This part of the data set asks which of 12 crystals of four elements has a band gap of 2.031 eV, within 0.100 eV. The band gap is calculated for one candidate at a time with HSE06 in VASP 6.6.1. The calculations use structures that had first been relaxed with r2SCAN.

For every candidate, the mean atomic mass is already known. It is given in the following table.

\begin{tabular}{lrr}
\hline
candidate & structure & mean atomic mass (u) \\
\hline
InBAsN & P3m1 & 53.64 \\
Sc2Al3B3N8 & Pm & 19.71 \\
NaAsCO & R3m & 31.48 \\
ZnCdSn2As4 & I-4 & 89.36 \\
Pb8Te4SeS3 & R-3m & 146.45 \\
CaAlSbO & P6\_3mc & 51.20 \\
SiGeSn2O8 & C2/m & 38.84 \\
Al3AuAs2Se2 & P-4m2 & 73.21 \\
Mg2Zn2CdTe5 & Imm2 & 92.98 \\
K2TaNbO6 & P4/mmm & 44.80 \\
MgAg2SnSe4 & I-4 & 84.33 \\
MgBe4CdTe6 & P3 & 78.20 \\
\hline
\end{tabular}

Among crystals of four elements, earlier results suggest that the band gap mostly falls as the mean atomic mass rises. The search uses this to choose the next candidate.

The search begins with K2TaNbO6, which gives 2.869 eV. Too high, so the next choice is Al3AuAs2Se2, whose mean atomic mass is higher (73.21 u). The result is 1.506 eV. A linear estimate from the last two results places the target near a mean atomic mass of 62.27 u. The closest remaining candidate is InBAsN, at 53.64 u. It gives 0.000 eV. InBAsN did not follow the rule of thumb: its result lies further from the target. The mean atomic mass is therefore not all that matters. The search goes on. To bring the result up, the search picks a crystal with a lower mean atomic mass: CaAlSbO (51.20 u). It gives 1.997 eV. With this result the search is complete. It took four runs in total.